## A target band gap among crystals of space group Pm that contain nitrogen

Using PBE in Quantum ESPRESSO, we calculate the band gap of 8 crystals of space group Pm that contain nitrogen one after the other until one of them comes within 0.100 eV of 0.503 eV.

Below are the candidates together with their known mean atomic mass.

```
candidate    mean atomic mass (u)
GaAl3N4                      25.8
Nb3Ga3N8                     42.9
GaInB2N4                     32.8
Y3Al3In2N8                   43.1
Al7GaN8                      23.2
Ga4As2PN                     59.2
LuSbPNF2                     63.3
ZrSiGe3SnN8                  40.6
```

In crystals of space group Pm that contain nitrogen, as earlier results show, the band gap mostly decreases as the mean atomic mass becomes higher. This served as our guide in the search.

Our first candidate, Nb3Ga3N8, gives a band gap of 1.606 eV. To bring the value down, we take Ga4As2PN, which has a higher mean atomic mass (59.2 u). This gives 0.000 eV. Since the value is too low, the next choice is Y3Al3In2N8, with a lower mean atomic mass of 43.1 u. Its result is 0.961 eV. It is worth recording how this search ended. The runs completed so far, read alongside the search rule, indicate that the crystal we are looking for should have a mean atomic mass between 43.1 u and 59.2 u. None of the remaining candidates lies in that window, so the search closes without a result. Of the crystals computed, Y3Al3In2N8 came closest, with 0.961 eV.